Among 12 crystals that contain aluminium, we search for one with a density of 3.900 g/cm³ within 0.200 g/cm³, calculating each candidate separately with PBE in VASP 6.6.1.

We start from the mean atomic mass, which is known for all candidates:

```
candidate    structure  mean atomic mass (u)
AlGaIn4P6           Pm                    62
Al6Cu2Rh          C2/m                    44
Ga3AlN4           P3m1                    37
Ti2NbAl3Co2       Pmm2                    48
AlCo2Ag2As        P3m1                    73
LiAlSiGeO6          C2                    23
AlMo3           P4/mmm                    79
SrZrAl2O6        I-42m                    33
Al2SeO2         I4/mmm                    33
Na4VAlO6          F222                    22
ScAl5Ga2N8       P-42m                    27
Zr5AlSb3      P6_3/mcm                    94
```

To guide the choice, we use a trend from earlier results for crystals that contain aluminium: those with a higher mean atomic mass mostly have a higher density.

Starting with Al2SeO2, the calculation gives a density of 4.331 g/cm³. Too high, then. Next is ScAl5Ga2N8, whose mean atomic mass of 27 u is lower, and it yields 3.930 g/cm³. Here we have found the crystal in question, and no further run is needed.